### Identification of a crystal with a target formation energy among crystals of space group P-1

Among 10 crystals of space group P-1, one is to be found whose formation energy equals -1.806 eV/atom within a tolerance of 0.080 eV/atom. The candidates are calculated one after another, with PBEsol in VASP 6.6.1.

For each candidate, the volume per atom has been calculated previously. These values are collected in the table.

| candidate | volume per atom (Å³) |
|---|---|
| RuP4 | 15.3 |
| Li4TeO5 | 9.2 |
| TaVO5 | 11.0 |
| TaVS5 | 18.3 |
| KLi4TaO5 | 10.8 |
| V2AlBiO8 | 11.2 |
| HfTiGe2O8 | 10.4 |
| TaVSe5 | 21.1 |
| PbBiP12 | 18.5 |
| VCrB2 | 8.5 |

The selection is guided by earlier results for crystals of space group P-1, in which a larger volume per atom mostly accompanies a higher formation energy.

The search is begun with TaVSe5, for which -0.512 eV/atom is obtained. A value above the target calls for a crystal with a smaller volume per atom. The choice falls on RuP4 (15.3 Å³), which yields -0.522 eV/atom. As the result is too high, Li4TeO5 is taken next, its volume per atom of 9.2 Å³ being smaller. The calculation gives -1.855 eV/atom. This crystal is therefore the one sought, and the search is ended.